This section asks which share of Ag replaced by Cu gives AgBr (zinc blende) a transverse speed of sound of 1.51 km/s, within 0.03 km/s. Each run is a PBEsol calculation in the unnamed code. The choice is restricted to the settings 0, 25, 50 and 100 %, since runs are possible at these values only.

The first run, at 50 %, gives 1.12 km/s. The value is below the target. One run alone cannot tell us the direction, so we try 25 % next and obtain 0.97 km/s. The result went in the wrong direction. A run at 100 %, on the other side, gives 1.53 km/s. With 1.53 km/s at 100 %, the target of 1.51 km/s is reached, after three runs. An interpolation between the runs places the exact value of 1.51 km/s at roughly 97.6 %.